Among 11 crystals of three elements, a crystal with a minimum direct gap of 0.362 eV, within 0.060 eV, is sought. Each candidate is calculated in turn with LDA using PySCF. The crystal structures had been relaxed beforehand with HSE06.

The mean atomic mass of each candidate is already known and is listed below.

```
candidate,structure,mean atomic mass (u)
Mg3AsN,Pm-3m,32.4
CaCu2Te2,P-3m1,84.5
Ge2TeSe,R3m,88.0
Hf2CN4,P-3m1,60.7
HfPb2Se4,I4/mmm,129.8
AlInAs2,P3m1,72.9
Ba2HfSe4,I4/mmm,109.9
CaCu2Se2,P-3m1,65.0
CaCu2S2,P-3m1,46.3
Mg3PN,Pm-3m,23.6
Mg3SbN,Pm-3m,41.7
```

In earlier results for crystals of three elements, the minimum direct gap is mostly smaller when the mean atomic mass is higher. This relation is used to select the next candidate.

The search starts with CaCu2Te2, which gives 1.016 eV. The result is too high. The next candidate, Ba2HfSe4, has a higher mean atomic mass (109.9 u) and gives 0.655 eV. The value lies above the target, so HfPb2Se4, whose mean atomic mass is higher at 129.8 u, is calculated next. It gives 0.392 eV. At 0.392 eV, the result for HfPb2Se4 meets the target. In total, three runs were made.